## Matching a wanted bulk modulus within crystals of two elements

This section looks for a bulk modulus of 152.92 GPa, within 6.00 GPa, among 10 crystals of two elements. We compute the bulk modulus of each candidate separately, with vdW-DF3-opt2 in Quantum ESPRESSO 7.5.

Earlier calculations provide the volume per atom for each candidate, as listed in the table.

```
candidate           volume per atom (Å³)
MgB2 (P6/mmm)                      9.519
La4O (Pm-3m)                      27.545
Zr3C2 (P-3m1)                     15.457
CuO (rock salt)                    9.297
HgSe (zinc blende)                29.911
Y4O (Pm-3m)                       23.555
AlB2 (P6/mmm)                      8.546
Te2S (Fmmm)                       29.877
CdSe (zinc blende)                29.014
ZrN (rock salt)                   11.975
```

Among crystals of two elements, earlier results link a larger volume per atom to a lower bulk modulus in most cases. This guides the search. First comes ZrN. Its result is 260.80 GPa. Since the result is too high, Y4O comes next. Its volume per atom of 23.555 Å³ is larger. The calculation gives 65.88 GPa. This is too low. So a crystal with a smaller volume per atom is next: Zr3C2, with a volume per atom of 15.457 Å³. It gives 148.17 GPa. This is the crystal that was looked for. The search took three runs.